Using MACE-MPA-0 in MACE, we went through 16 crystals that contain oxygen one candidate at a time, looking for one with an elastic constant C33 of 190.52 GPa, within 8.00 GPa. Earlier calculations give the formation energy for every candidate, as summarised in the following table.

```
candidate,formation energy (eV/atom)
Rb2TaNbO6 (P4/mmm),-2.6070
Ba2NbSnO6 (I4/m),-2.5984
HfTaO4 (R-3m),-3.1056
Hf6CO (P312),-0.9647
PbAs2O6 (P-31m),-1.4452
NaTi2BiO6 (P4/mmm),-2.5245
GdTiSO2 (P4/mmm),-2.5187
SrZrAl2O6 (P-3m1),-3.0524
Na2TaNbO6 (R-3),-2.6943
ZrHfTiGeO8 (I-4),-3.0609
Hf2AlCuO6 (R3),-2.9133
Cd2AgH3O (P4/mmm),0.0347
Ca2LiGaO4 (P4/mmm),-2.2573
NbGaPb2O6 (P4/mmm),-1.9526
LaYGa2O6 (P4/mmm),-2.6847
ZnCuO2 (P4/mmm),-0.9843
```

We are guided by earlier results for crystals that contain oxygen, in which a higher formation energy mostly came with a lower elastic constant C33.

1. Calculating LaYGa2O6 first, we find an elastic constant C33 of 317.83 GPa.
2. Since the value is too high, the next candidate should have a higher formation energy. We chose ZnCuO2, with −0.9843 eV/atom, and found 192.18 GPa.

That result lies within the tolerance, which makes this crystal the one sought. The search took two runs in total.